Among 8 crystals of space group Pmc2_1 that contain germanium, we search for one whose density of states near the Fermi level equals 0.18 states/eV per atom to within 0.01 states/eV per atom. Each candidate is calculated in turn with PBE in SIESTA.

Earlier calculations provide the volume per atom for all of the candidates, summarised in the table that follows.

```
candidate,volume per atom (Å³)
NiPtSiGe,14.739
IrRuGe2,15.447
Pt2SiGe,16.336
NiIrSiGe,14.301
PtIrGe2,16.521
CoNiSiGe,12.759
PdIrGe2,16.470
TiPtSiGe,16.417
```

Earlier results for crystals of space group Pmc2_1 that contain germanium show that those with a larger volume per atom mostly have a lower density of states near the Fermi level. This trend guides the choice among the candidates. Starting with NiIrSiGe, we obtain a density of states near the Fermi level of 0.36 states/eV per atom. As the value is too high, the next candidate should have a larger volume per atom. For Pt2SiGe, with 16.336 Å³, the calculation gives 0.25 states/eV per atom. This is too high, so a crystal with a larger volume per atom is chosen next: PtIrGe2, with a volume per atom of 16.521 Å³. It gives 0.18 states/eV per atom. The search thus ends with this crystal, which matches the target of 0.18 states/eV per atom within the tolerance. In total it took three runs.